The aim is an in-plane stress of 1.61 GPa for HfTiO4 (Pc), within 0.30 GPa. The biaxial strain in the (001) plane required is searched for with PBE in VASP 6.6.1. Calculations are available for -1, -0.5, +0.5 and +1 % only.

Starting at −0.5 %, a value of −1.64 GPa is obtained. It is known that more stretching needs more tensile stress. As the current value is too low, +1 % is run next and gives 2.90 GPa.

Linear estimation from the last two results gives about +0.57 %. At +0.5 %, the nearest setting available, 1.52 GPa is obtained. The target is thus met within the tolerance after three runs.